The goal is to find, among 13 crystals that contain molybdenum, a crystal whose density of states near the Fermi level is 0.43 states/eV per atom to within 0.02 states/eV per atom. The density of states near the Fermi level was computed with PBE in SIESTA 5.4.2, candidate by candidate. Earlier calculations give the following volume per atom for the candidates:

```
candidate	structure	volume per atom (Å³)
IrMoSi	half-Heusler	16.82
RhMo	R-3m	14.90
MoH2	fluorite	7.17
Ir3Mo	P-6m2	14.79
MoC	rock salt	10.46
TiMoS4	Cmmm	19.35
VMoC	I-4m2	12.02
VMoC2	P-3m1	10.01
HfMo3N4	P-3m1	10.56
IrMo2	fluorite	18.16
WMo2	I4/mmm	15.97
KYMo2O6	P4/mmm	12.45
VMoN2	Imm2	9.47
```

The earlier results for crystals that contain molybdenum point to a trend: a larger volume per atom mostly goes along with a higher density of states near the Fermi level. That's what guides the choice here. Starting with VMoC, the calculated density of states near the Fermi level is 0.74 states/eV per atom. That's too high, so next is a crystal with a smaller volume per atom: MoH2, at 7.17 Å³. It gives 0.43 states/eV per atom. It's within the tolerance, so this is the one. Total: two runs.